We search 8 barium vacancies for a defect formation energy of 8.3 eV, within 0.2 eV. Each candidate is calculated in turn with PBEsol in Quantum ESPRESSO 7.5.

Earlier calculations give the outward shift of the neighbours of each candidate. The table lists these values.

```
candidate   crystal structure                                       defect  mean outward shift of neighbours (Å)
BaSi2                  P6/mmm                 Ba vacancy, cell of 35 atoms                                 0.014
BaTi2Sb2S              P4/mmm                 Ba vacancy, cell of 23 atoms                                −0.090
BaMnO3               P6_3/mmc   Ba vacancy (site 2 of 2), cell of 39 atoms                                 0.022
BaPtSi3                  I4mm                 Ba vacancy, cell of 24 atoms                                −0.075
Ba3CaRu2O9              P-3m1   Ba vacancy (site 1 of 2), cell of 29 atoms                                 0.035
Ba3TiMoO8                 R3m  Ba vacancy (10-fold site), cell of 25 atoms                                 0.034
BaCaGe2O6              P4/mmm                 Ba vacancy, cell of 39 atoms                                 0.052
BaAlBO3F2               P-62c                 Ba vacancy, cell of 47 atoms                                 0.116
```

Earlier results for barium vacancies show that those with a larger outward shift of the neighbours mostly have a higher defect formation energy. This guides the choice of candidate.

The Ba vacancy in BaAlBO3F2 is calculated first. It gives 11.7 eV.

This lies above the target. We therefore try the Ba vacancy in BaCaGe2O6, whose outward shift of the neighbours is smaller, at 0.052 Å. Its result is 8.2 eV.

This crystal meets the target of 8.3 eV. No more candidates need testing.